The question here is at which strain along [1-100] under uniaxial stress the volume per atom of ZrMoN2 (P-6m2) reaches 11.061 Å³, within 0.004 Å³. We answer it with PBE calculations in VASP 6.6.1. The available settings for this search are -1, -0.5, 0, +0.5 and +1 %, so the answer has to be taken from these alone.

At 0 %, the starting point, the result is 11.042 Å³. Because stretching a crystal usually gives it more volume, a result that is too low tells us which side of the range to try next. We therefore choose +0.5 % and obtain 11.062 Å³. This is within the tolerance, and the search ends with two runs in total. An interpolation between the calculated points places the exact value of 11.061 Å³ near +0.475 %.